The formation energy of Mo4Se5S3 (single layer) is to be brought to −0.8361 eV/atom, within 0.0070 eV/atom, by adjusting the share of Mo replaced by Ta. All runs use PBEsol in GPAW 26.7.0. The runs were restricted to 0, 25, 50, 75 and 100 %, and no other settings can be evaluated.

The first run, at 25 %, gives −0.8225 eV/atom.

This is too high. As a single run does not show which direction to take, a second run is made at 50 %. It gives −0.8589 eV/atom.

Although the target of −0.8361 eV/atom lies between the results for the neighbouring settings 25 % and 50 %, neither is within the tolerance. The closest result belongs to 25 %, namely −0.8225 eV/atom. By linear interpolation, the target would be reached at approximately 34 %.